This search covers 15 crystals of the Cu3Au type. The goal is a Debye temperature of 347.6 K, within 10.0 K. Candidates are calculated one at a time with PET-OMat-S in UPET 0.3.1.

Previous calculations provide the mean nearest-neighbour distance for all candidates. They are listed in the following table.

| candidate | mean nearest-neighbour distance (Å) |
|---|---|
| Ti3Au | 2.88 |
| LaSn3 | 3.41 |
| LaPb3 | 3.52 |
| HfRh3 | 2.78 |
| Ni3Sn | 2.63 |
| Co3Ir | 2.56 |
| Co3Pd | 2.58 |
| Pt3Sn | 2.87 |
| CoPt3 | 2.75 |
| Pd3Ru | 2.76 |
| La3In | 3.59 |
| ZrRu3 | 2.80 |
| La3Sn | 3.57 |
| NbCo3 | 2.58 |
| Pd3Sn | 2.86 |

The choice is guided by earlier results for crystals of the Cu3Au type. In those, the mean nearest-neighbour distance and the Debye temperature mostly move in opposite directions. A larger mean nearest-neighbour distance therefore points to a lower Debye temperature.

The first calculation is for Co3Ir. It gives 406.2 K. This is too high. So we pick a crystal with a larger mean nearest-neighbour distance: Pd3Ru, with 2.76 Å. It gives 344.5 K. The value agrees with 347.6 K within the tolerance. So this crystal is the one we wanted.